Calculations with PBEsol in GPAW 26.7.0 are used to search 16 crystals of space group C222. The target is a formation energy of −2.857 eV/atom, with a tolerance of 0.100 eV/atom. One candidate is calculated at a time.

Each candidate is listed with its mean atomic mass, which is known beforehand.

| candidate | mean atomic mass (u) |
|---|---|
| AgAuSn8 | 125 |
| ZrHfV2O8 | 42 |
| Na2Zn3GeAs4 | 61 |
| AlIn4BBi4P2 | 116 |
| Zr2HfGeO8 | 47 |
| Zr2HfSnO8 | 51 |
| Nb3VO8 | 38 |
| ZrHf2TiO8 | 52 |
| Zr2HfSiO8 | 43 |
| Si2Ge3Sn | 65 |
| ZrSi3O8 | 25 |
| NiAgSn8 | 112 |
| Hf3NbO8 | 63 |
| AuPdSn4Sb4 | 127 |
| Hf3Si2Ge4 | 98 |
| TiSi2O6 | 22 |

Earlier results suggest a rule that holds for crystals of space group C222. Where the mean atomic mass is higher, the formation energy is mostly higher as well. We follow this rule in choosing candidates.

The starting candidate is Si2Ge3Sn. The value obtained is 0.058 eV/atom. The result lies above the target. We therefore turn to a crystal with a lower mean atomic mass: TiSi2O6, at 22 u. Its value is −2.829 eV/atom. With this result the target is met. The search ends here.